We want the pressure at which MgTe (P4_2/mnm) has a volume per atom of 34.261 Å³, give or take 0.080 Å³. The runs below use PBEsol in the unnamed code. Only the following settings are available for the runs: 0, 0.5, 1 and 1.5 GPa.

I started at 0 GPa, which gives 34.846 Å³. The value so far is too high. Since pressure lowers the volume per atom, the next setting to try is 1 GPa, and that gives 33.776 Å³. The linear estimate through the last two runs is about 0.55 GPa. Running the nearest setting, 0.5 GPa, gives 34.299 Å³. The result is within the tolerance around the target, which ends the search after three runs.